At which biaxial strain in the (0001) plane does the band gap of GaAlAs2 (P3m1) come to 1.50 eV, within 0.02 eV? This is determined here by calculations with mBJ, carried out in VASP 6.6.1. All crystals were first relaxed with PBEsol, and the calculations were then performed on the relaxed structures. Runs can be performed at -2, -1, 0, +1 and +2 %, and at no settings in between.

The search begins at 0 %, with a result of 1.57 eV.
The value is above the target. Since one run alone does not indicate the direction, a second calculation follows at +1 %, yielding 1.45 eV.
Both neighbouring settings, 0 % and +1 %, miss the tolerance, although the target of 1.50 eV lies between their results. The search therefore reports +1 % as the closest, with 1.45 eV. Interpolating linearly between the two results gives an estimate of about +0.6 %.